I want to find the biaxial strain in its plane at which MoSe2 (single layer) has a minimum direct gap of 1.449 eV, within 0.010 eV. For this I use PBE in Quantum ESPRESSO. I can only run the calculation at -1, -0.5, 0, +0.5 and +1 %, so I will restrict the search to these settings.

To start, I take −1 % and get 1.558 eV.

My first run used a setting at one end of the range, and the value came out too high. That leaves settings on one side only, so I try −0.5 % next, which gives 1.506 eV.

Drawing a straight line through the last two results, I expect the target near +0.05 %. I take the closest available setting, 0 %, and get 1.456 eV.

This is near enough to 1.449 eV, and the search is finished.